Using PBE+D3(BJ) in VASP, we search for the biaxial strain in the (0001) plane at which the volume per atom of In4Te2SeS (P3m1) equals 29.63 Å³ to within 0.10 Å³. The only settings at which we can run the calculation are -4.5, -3, -1.5 and 0 %.

The search opens with a run at 0 %, which gives 31.58 Å³. So far the result is too high. Physics tells us that stretching a crystal usually gives it more volume, and following that hint we move to -1.5 %, where the value comes out at 30.95 Å³. The straight line through the two most recent runs crosses the target at about -4.6 %. Taking the closest available setting, -4.5 %, we find 29.61 Å³. This meets the target of 29.63 Å³ within the tolerance, which brings the search to an end.